### Band gap across crystals that contain hafnium: finding a suitable candidate

Among 9 crystals that contain hafnium, we want the one whose band gap lies within 0.1 eV of 0.6 eV. We calculate the band gap for one candidate at a time with PBEsol, using CP2K. The structures used here were first relaxed with PBE+D3(BJ). The tabulated values were then calculated on those fixed structures. Each candidate's mean atomic mass is known beforehand and appears in the table below.

| candidate | mean atomic mass (u) |
|---|---|
| ZrHfTe2Se2 (Pm) | 114 |
| HfTeSe (P3m1) | 128 |
| HfPbPN (R3m) | 108 |
| Hf5Se2S8 (P-3m1) | 87 |
| ZrHfN2Cl2 (R3m) | 61 |
| HfTiSe2S2 (Pm) | 75 |
| HfSnS4 (C2/m) | 71 |
| MgHfO3 (P4mm) | 50 |
| Hf2TiS6 (C2/m) | 66 |

Earlier results for crystals that contain hafnium show that those with a higher mean atomic mass mostly have a smaller band gap. We use this to guide the choice of the next candidate.

The first candidate is HfTiSe2S2, and its band gap comes out at 0.0 eV. To bring the value up toward the target, we try a lower mean atomic mass. MgHfO3, at 50 u, gives 2.0 eV. According to a straight line through the two most recent results, the target corresponds to a mean atomic mass of about 68 u. The candidate closest to this value is Hf2TiS6, with 66 u, and it produces 0.3 eV. The last two results, joined by a straight line, indicate a mean atomic mass of about 63 u. The next candidate is therefore ZrHfN2Cl2, whose mean atomic mass of 61 u is closest, and the calculation gives 1.9 eV. The search ends without a result. Its guiding rule points to a mean atomic mass in the range 61 u to 66 u, but the list of untried candidates contains nothing in that range. For reference, the closest value obtained was 0.3 eV, for Hf2TiS6.